Among 15 crystals that contain antimony, find one with a minimum direct gap of 0.34 eV to within 0.06 eV. Each candidate needs its own PBE calculation in CP2K. The calculations used structures already relaxed with a different method, PBEsol. The table below gives the known mean atomic mass of each candidate.

```
candidate,structure,mean atomic mass (u)
Al4SbAs3,Cm,57
Ga5SbAs2P2,I-4m2,68
Zn3AgSbO6,R-3c,47
AlGa4Sb5,I-4,91
Sc2GeSnSb2S8,C222,56
Bi2Sb2Te5Se,Cm,138
NbGe2SbO6,Amm2,46
In3SbO6,R3,56
B3BiSbAs,P3m1,73
Al4GaSb5,Imm2,79
VFeSb,half-Heusler,76
Al4GaInSb6,P3m1,85
B3SbAs2,P3m1,51
LiSbO2,C2/c,40
Al5Sb2P3,I-4m2,47
```

Among crystals that contain antimony, a higher mean atomic mass mostly goes with a smaller minimum direct gap. We use this to choose the next candidate.

We begin with Ga5SbAs2P2. It gives 0.51 eV. That is too high. So we pick a crystal with a higher mean atomic mass: VFeSb, whose mean atomic mass is 76 u. It gives 0.98 eV. So VFeSb moved us away from the target. The rule of thumb fails here, and the mean atomic mass is not the whole story. The search goes on. A higher mean atomic mass should bring the value down. So we try AlGa4Sb5, at 91 u. The result is 0.38 eV. The search ends here. This crystal is the one.